**Target formation energy among crystals of space group Pnma**

Among 13 crystals of space group Pnma, a crystal with a formation energy of −1.90 eV/atom, within 0.07 eV/atom, is sought. Each candidate is calculated in turn with PBE+U using VASP 6.6.1. Previously calculated values of volume per atom are as follows.

| candidate | volume per atom (Å³) |
|---|---|
| VAgF5 | 16.23 |
| MgCoSiO4 | 10.73 |
| ZnFeGeO4 | 11.89 |
| MnTl2O3 | 16.11 |
| GdTlPt | 23.47 |
| NaVGeO4 | 11.97 |
| CrCuF5 | 13.67 |
| MnTeO3 | 13.47 |
| CaEuGe | 30.29 |
| KVCoO4 | 15.30 |
| CoCuF5 | 13.18 |
| EuDyCuS3 | 21.86 |
| NaTiCoO4 | 10.53 |

As a guide, earlier data on crystals of space group Pnma show that the formation energy is mostly higher for those whose volume per atom is larger.

Candidate 1 is CoCuF5, and the result is −2.02 eV/atom.

The value lies below the target, so CrCuF5, whose volume per atom is larger at 13.67 Å³, is calculated next. It gives −2.47 eV/atom.

Against the rule of thumb, CrCuF5 moved the result away from the target. The volume per atom is therefore not the only factor, and the search goes on. With the result too low, the search turns to a larger volume per atom. VAgF5, with 16.23 Å³, gives −2.55 eV/atom.

The result for VAgF5 moved away from the target, contrary to the working rule, so the volume per atom does not determine the outcome alone. The search continues. Since the value falls short of the target, a crystal with a larger volume per atom is chosen next. This is EuDyCuS3, at 21.86 Å³, which gives −1.94 eV/atom.

The search ends here, since this crystal meets the target within the tolerance.